Finding the share of I replaced by Cl at which Cs2TiI5Br (I4mm) reaches a given volume per atom

Which share of I replaced by Cl gives Cs2TiI5Br (I4mm) a volume per atom of 36.825 Å³, to within 0.500 Å³? Calculations with LDA in the unnamed code are used to find out. Consider only 0, 20, 60, 80 and 100 %, since runs at any other setting are not possible here.

The first run, at 80 %, gives 29.235 Å³. Since the value is too low and one run does not fix the direction, a second point is taken at 20 %. It gives 35.186 Å³. A linear estimate based on the last two runs gives about 3 %. At 0 %, the nearest available setting, the result is 36.553 Å³. This meets the target: at 0 % the value is 36.553 Å³. The search took three runs.